Searching crystals of space group Pnma for a wanted density of states near the Fermi level

We search 9 crystals of space group Pnma for one with a density of states near the Fermi level of 0.826 states/eV per atom, allowing 0.010 states/eV per atom either way. Each candidate is calculated on its own, with LDA in VASP. A different method, PBE, was used earlier to relax the crystal structures.

Before we start, the table shows the known mean atomic mass of every candidate.

| candidate | mean atomic mass (u) |
|---|---|
| NiSi | 43.39 |
| PdGe | 89.53 |
| FeB | 33.33 |
| PtSi | 111.58 |
| ZrSi | 59.65 |
| PtGe | 133.86 |
| TiSi | 37.98 |
| NiGe | 65.66 |
| VAs | 62.93 |

Here is a helpful pattern from earlier results: among crystals of space group Pnma, the density of states near the Fermi level mostly falls as the mean atomic mass rises. So we let the mean atomic mass guide our choice. First we calculate PtSi and get a density of states near the Fermi level of 0.238 states/eV per atom. To bring the value up, we go to a crystal with a lower mean atomic mass: TiSi, at 37.98 u. This gives 0.320 states/eV per atom. That is too low, so next we try a crystal with a lower mean atomic mass: FeB, whose mean atomic mass is 33.33 u. It gives 0.832 states/eV per atom. So this is the crystal we were looking for, and the search stops here after three runs.